### Maximum zone-centre phonon frequency without LO shift of WC (WC type) as a function of biaxial strain in the (0001) plane

Calculations with PBE in CP2K 2026.2 are used to identify the biaxial strain in the (0001) plane that brings the maximum zone-centre phonon frequency without LO shift of WC (WC type) to 662.33 cm⁻¹, within 3.00 cm⁻¹. Results can be obtained at -4.5, -3, -1.5 and 0 %, and at no other settings.

The search begins at -1.5 %, where the result is 628.96 cm⁻¹.

As the value is too low and the direction of change is not yet known, a second run at -3 % is performed, with a result of 646.32 cm⁻¹.

A straight line fitted to the last two values meets the target at approximately -4.4 %. The run at -4.5 %, the setting closest to this estimate, returns 661.57 cm⁻¹.

The value falls within the accepted tolerance, which brings the search to an end after three runs.